# Tuning the mean nearest-neighbour distance of GeSb2Se4 (I-4m2) through the pressure

The aim is to find the pressure at which the mean nearest-neighbour distance of GeSb2Se4 (I-4m2) equals 2.8018 Å to within 0.0010 Å. I use MACE-MPA-0 calculations carried out with MACE. I could only run calculations at 0, 0.5, 1 and 1.5 GPa, so the answer is restricted to these settings.

My first run, at 0 GPa, gives 2.8202 Å. At this point my result was too high. It is known that pressure usually brings the atoms closer together, so the next setting I chose was 1 GPa, and it yielded 2.8047 Å. The last step went in the right direction but not far enough, so I continue to 1.5 GPa. This gives 2.7976 Å. The search ended without a match. Between the adjacent settings 1 GPa and 1.5 GPa, the result passes through 2.8018 Å, but neither run falls within the tolerance. Of the two, 1 GPa comes closest with 2.8047 Å. Interpolating linearly, I estimate that the target corresponds to about 1.20 GPa.